## The mean nearest-neighbour distance of VHgPb3P4 (P-43m) as a function of pressure

Calculations with PBEsol, run in the unnamed code, were set up to find the pressure at which the mean nearest-neighbour distance of VHgPb3P4 (P-43m) reached 2.46 Å, give or take 0.01 Å. Only a fixed set of settings was available for the simulations: 0, 2, 4, 6 and 8 GPa.

The initial run was made at 0 GPa and gave 2.55 Å. The value so far was too high. Since pressure usually brings the atoms closer together, the next run used 2 GPa, which gave 2.52 Å. The last two runs, joined by a straight line, pointed to roughly 6.0 GPa. At 6 GPa, the closest setting on offer, the result was 2.48 Å. Drawing a straight line through the two latest results suggested about 8.0 GPa. The nearest setting, 8 GPa, gave 2.46 Å. That was close enough to 2.46 Å, and the search ended after four runs.

The table that follows records all the runs in the order they took place.

| pressure (GPa) | mean nearest-neighbour distance (Å) |
|---|---|
| 0 | 2.55 |
| 2 | 2.52 |
| 6 | 2.48 |
| 8 | 2.46 |